### The density of states near the Fermi level of crystals that contain ruthenium and a search for a target value

We have 13 crystals that contain ruthenium to choose from. We want one with a density of states near the Fermi level of 0.28 states/eV per atom, give or take 0.03 states/eV per atom. Each candidate is calculated in turn with PBE in VASP. The mean atomic mass is already known for every candidate. Here it is:

\begin{tabular}{lrr}
\hline
candidate & structure & mean atomic mass (u) \\
\hline
CoNiPtRu & Pmmm & 103.4 \\
Fe3RuN & C2 & 56.5 \\
RuMoN2 & R-3m & 56.3 \\
CoRu3Si4 & Pm & 59.3 \\
Co5Ru3 & Pmm2 & 74.7 \\
Pt2RuMo3Si3 & P3m1 & 95.9 \\
Sc4AlInRu2 & Pmmm & 65.5 \\
NiCuIrRu & Pmm2 & 103.9 \\
Sr2ZrRuO6 & C2/m & 46.4 \\
TaNbRu2 & I4/mmm & 119.0 \\
CoCuRu2 & P-6m2 & 81.2 \\
Cu3Ru & Pmmm & 72.9 \\
MnRu2Si & Heusler & 71.3 \\
\hline
\end{tabular}

Earlier results for crystals that contain ruthenium show that those with a higher mean atomic mass mostly have a higher density of states near the Fermi level. We use this to guide the choice. We begin with Sc4AlInRu2 and get 0.37 states/eV per atom. We are above the target. So we look for a lower mean atomic mass. CoRu3Si4, at 59.3 u, gives 0.62 states/eV per atom. The rule of thumb fails for CoRu3Si4. Its result is further from the target. Other things matter besides the mean atomic mass. We go on. We are above the target. So we look for a lower mean atomic mass. Sr2ZrRuO6, at 46.4 u, gives 0.27 states/eV per atom. That is close enough to 0.28 states/eV per atom. This crystal is the one we wanted.